# Reaching a chosen volume per atom in ZrTi2Si2Ge (Cmmm) by adjusting strain along [100] under uniaxial stress

Our aim is to tune the strain along [100] under uniaxial stress until the volume per atom of ZrTi2Si2Ge (Cmmm) equals 16.156 Å³ within 0.006 Å³, with every step computed using rSCAN in VASP 6.6.1. In answering it, we can draw only on calculations at -0.75, 0, +0.75 and +1.5 %, the settings at which runs are possible.

A first calculation at 0 % returns 16.199 Å³. The result up to this point is too high. It is known that stretching a crystal usually gives it more volume, so the setting has to be shifted accordingly, and with -0.75 % the calculation gives 16.158 Å³. The result is close enough to the target value of 16.156 Å³ to fall within the tolerance, and the search is complete after two runs.